At which biaxial strain in the (001) plane does the mean nearest-neighbour distance of NbMoN2 (Pmm2) reach 2.1727 Å, within 0.0030 Å? PBE calculations in CP2K 2026.2 are used to find out. Runs are available only at -3.6, -2.4, -1.2 and 0 %.

The search starts at 0 %, where the value is 2.2081 Å.

The last result is too high. Given that stretching a crystal usually moves its atoms apart, the search continues with -2.4 %. The result there is 2.1730 Å.

The result matches the target of 2.1727 Å within the tolerance, so the search stops after two runs.